**Thickness of a film with (0001) faces as a handle on the ionisation energy of MgSnO3 (R-3)**

We look for the thickness of a film with (0001) faces at which MgSnO3 (R-3) has an ionisation energy of 6.140 eV, within 0.009 eV, using PBE+D3(BJ) in VASP. Structure relaxation had been done separately, with PBEsol. Keep in mind that runs can be done only at 4.7, 9.4, 14.1 and 18.8 Å.

We start at 4.7 Å and obtain 5.581 eV. Since the first run already used a setting at the edge of the range and gave too low a value, only one direction is left. The run with 9.4 Å gives 6.117 eV. That moved toward the target but not far enough. The next run, at 14.1 Å, gives 6.119 eV. We are closer, but not there yet. Going further, to 18.8 Å, gives 6.142 eV. This is within the tolerance, so the search ends here.